The task is to find which of 13 crystals that contain arsenic has a product of resistivity and mean free path of 24.90 ×10⁻¹⁶ Ω m², within 0.70 ×10⁻¹⁶ Ω m². The product of resistivity and mean free path is calculated for one candidate at a time with PBEsol in VASP.

Values of Fermi velocity for each candidate, from earlier calculations, are listed below.

```
candidate	structure	mean Fermi velocity (×10⁵ m/s)
ZrAs	wurtzite	1.6
ZrHfAsC	P3m1	3.0
AsTe2	CdI2 type	9.9
AlWAsC	P3m1	6.6
In2AsP	R-3m	7.1
Mo2AsP	P-6m2	5.8
Ga2AsP	R-3m	8.4
Al2AsP	R-3m	7.2
HfTiAsC	P4/mmm	5.4
GaSbAsN	Pmm2	5.7
Sc2AsO	R-3m	4.3
ZrAs	NiAs type	4.2
Ta2AsP	P-6m2	3.2
```

Among crystals that contain arsenic, a higher Fermi velocity has mostly been found together with a smaller product of resistivity and mean free path in earlier results. This trend is used to select candidates. The search starts with Al2AsP, which gives 14.07 ×10⁻¹⁶ Ω m². Too low. Moving to a lower Fermi velocity, the next run is GaSbAsN (Fermi velocity 5.7 ×10⁵ m/s), with a result of 24.96 ×10⁻¹⁶ Ω m². This is the required crystal. The search is complete after two runs.